Calculations with SevenNet-0 in SevenNet are used to determine the biaxial strain in the (001) plane at which AlGaIn2O6 (Cm) has a density of 5.613 g/cm³, within 0.010 g/cm³. Calculations are available only at 0, +1, +2 and +3 %, so the question can be answered only for these settings.

A first calculation is made at 0 % and gives 5.687 g/cm³. Given that stretching a crystal usually lowers its density, and that the present value is too high, the setting +2 % follows. Its result is 5.553 g/cm³. Drawing a straight line through the two most recent results puts the target near +1.1 %. The closest setting that can be used, +1 %, yields 5.616 g/cm³. In total three runs were needed, as this result falls within the tolerance.

Listed in the table that follows are all of the runs discussed above, from first to last.

```json
[
  {"strain (%)": 0, "density (g/cm³)": 5.687},
  {"strain (%)": 2, "density (g/cm³)": 5.553},
  {"strain (%)": 1, "density (g/cm³)": 5.616}
]
```